Sheets that contain iodine: identification of a crystal with a specified density of states near the Fermi level

Which of 11 sheets that contain iodine has a density of states near the Fermi level of 0.84 states/eV per atom, within 0.02 states/eV per atom? The density of states near the Fermi level is calculated with rev-vdW-DF2 in VASP, one candidate at a time. The table below lists the mean nearest-neighbour distance for each candidate, as obtained in earlier calculations.

| candidate | form | mean nearest-neighbour distance (Å) |
|---|---|---|
| FeCuI4 | 2 layers | 2.7310 |
| FeCoPI | 3 layers | 2.2465 |
| Fe2AsI | single layer | 2.4960 |
| TaInPI | 3 layers | 2.6188 |
| MoPI | 2 layers | 2.5649 |
| CrPI | single layer | 2.5050 |
| LiFeI4 | 2 layers | 2.7697 |
| CoNiAsI | 2 layers | 2.3339 |
| CoNiI4 | 2 layers | 2.6572 |
| CoI2 | turned 180°, I over a deeper I | 2.6484 |
| FeI2 | 2 layers | 2.8033 |

Among sheets that contain iodine, earlier results indicate that a larger mean nearest-neighbour distance mostly goes with a higher density of states near the Fermi level. The choice of candidates was guided by this. For Fe2AsI, taken first, the density of states near the Fermi level is found to be 0.69 states/eV per atom. Since the result is too low, TaInPI follows, its mean nearest-neighbour distance being larger at 2.6188 Å. It gives 0.57 states/eV per atom. Contrary to expectation, TaInPI lies further from the target. So the mean nearest-neighbour distance alone does not decide the outcome, and the search goes on. To raise the value, FeI2 is calculated (mean nearest-neighbour distance 2.8033 Å, larger): 1.10 states/eV per atom. Linear estimate: mean nearest-neighbour distance about 2.7128 Å. The closest remaining candidate is FeCuI4, at 2.7310 Å. Result: 1.03 states/eV per atom. Since the result is too high, CoI2 follows, its mean nearest-neighbour distance being smaller at 2.6484 Å. It gives 0.85 states/eV per atom. The crystal sought is therefore this one. No further candidates were examined.